Calculations with PET-OMat-S in UPET 0.3.1 are used to find, among 16 crystals of three elements, a crystal with a density of 9.9 g/cm³, within 0.2 g/cm³. The candidates are treated one at a time.

The table below gives the mean atomic mass of the candidates, known before the search begins.

```
candidate  structure  mean atomic mass (u)
Li3ICl2       I4/mmm                 36.44
InAlN2          P2/m                 42.45
Na3TaS4        I-43m                 47.27
Co2SeS         P-6m2                 57.22
Al4NiRu3       Im-3m                 58.73
Ga5As3P2          Cm                 63.53
PtTeS           P3m1                118.25
Ti3NbSi8          Cm                 38.43
MnGa2Co       P4/mmm                 63.33
ScTaH2          Pmmm                 56.98
Ru4AsP          P4mm                 85.03
LiAgF2         I-42d                 38.20
WMoO6         P6/mmm                 46.97
Fe6CoPd         Amm2                 62.55
Si3GeO8          P-4                 23.74
ZrTi3O8         Immm                 30.23
```

Among crystals of three elements, a higher mean atomic mass has generally been found to accompany a higher density in earlier results. The selection of candidates is guided accordingly.

1. For ScTaH2, the first crystal considered, the density comes out as 8.3 g/cm³.
2. Since the result falls short of the target, the next candidate is chosen with a higher mean atomic mass. This is MnGa2Co, with a mean atomic mass of 63.33 u, and its calculation yields 8.3 g/cm³.
3. To raise the result, a candidate with a higher mean atomic mass is selected, namely Ru4AsP (85.03 u). It yields 9.8 g/cm³.

As this value is within the tolerance of the target, the search is concluded, and this crystal is the one sought.